## How the strain along [001] under uniaxial stress was adjusted to set the minimum optical phonon frequency of ZrNF (half-Heusler)

For ZrNF (half-Heusler), we looked for the strain along [001] under uniaxial stress at which the minimum optical phonon frequency was 250.2 cm⁻¹, give or take 0.8 cm⁻¹. We ran PBEsol in Quantum ESPRESSO 7.5 at one setting after another. We could only run calculations at -1, -0.5, 0, +0.5 and +1 %, so we limited the search to these settings.

As a starting point we chose 0 %. The result was 255.6 cm⁻¹. The value was above the target, but a single run did not show the direction to move in. We tried +0.5 % next and got 252.1 cm⁻¹.

From the last two points, a straight line gave about +0.77 % for the target. The nearest available setting was +1 %. It gave 248.1 cm⁻¹. The search ended without a setting that worked. The target of 250.2 cm⁻¹ lay between the results for +0.5 % and +1 %, which were neighbours among the available settings, but neither result was within the tolerance. The closer one was +0.5 %, with 252.1 cm⁻¹. A straight line between the two results reached the target at about +0.74 %.